HfPtTe2Se2 (P2/m): finding the pressure that gives a chosen lattice parameter a

We want to find the pressure at which HfPtTe2Se2 (P2/m) has a lattice parameter a of 6.38 Å, allowing a tolerance of 0.01 Å. The calculations use r2SCAN+D3(BJ) in the unnamed code. The available settings for this search are 0, 1, 2 and 4 GPa, so the answer has to be taken from these alone.

The initial setting is 0 GPa, and it gives 6.44 Å. With the value too high, the choice of the next setting follows from the fact that pressure usually shortens the lattice parameters. Accordingly, 1 GPa is tried next, and it yields 6.37 Å. This is within the tolerance of the target, so the search ends here.